The question: which of 11 crystals that contain arsenic has a Fermi velocity of 5.033 ×10⁵ m/s, within 0.200 ×10⁵ m/s? The Fermi velocity is calculated with PW91 in SIESTA, for one candidate at a time. We start from known values. Earlier calculations give the volume per atom listed here for each candidate.

| candidate | structure | volume per atom (Å³) |
|---|---|---|
| HgPtAs2 | R3m | 25.56 |
| AlInAs2 | P-6m2 | 26.11 |
| GaAs | rock salt | 20.00 |
| MgPtAs2 | R3m | 24.98 |
| ZnPtAs2 | R3m | 23.02 |
| BAs | rock salt | 12.65 |
| ZrAs | rock salt | 20.65 |
| ZnCdAsCl | P-6m2 | 25.80 |
| In2AsP | R-3m | 23.05 |
| AlAs | rock salt | 18.92 |
| CdPtAs2 | R3m | 25.44 |

Among crystals that contain arsenic, a larger volume per atom mostly goes with a lower Fermi velocity. We use this to choose the next candidate.

ZrAs comes first. Its Fermi velocity is 7.279 ×10⁵ m/s.

The result is above the target. We move to MgPtAs2, with a larger volume per atom of 24.98 Å³. Its result is 4.332 ×10⁵ m/s.

A straight line through the last two results puts the target at a volume per atom of about 23.95 Å³. Of the candidates left, In2AsP comes nearest, at 23.05 Å³, and it gave 6.608 ×10⁵ m/s.

No match, then. The volume per atom of the wanted crystal ought to lie between 23.05 Å³ and 24.98 Å³. That follows from the results and from the rule that guided the search. Yet none of the remaining candidates has a volume per atom in that range. The best result was for MgPtAs2: 4.332 ×10⁵ m/s.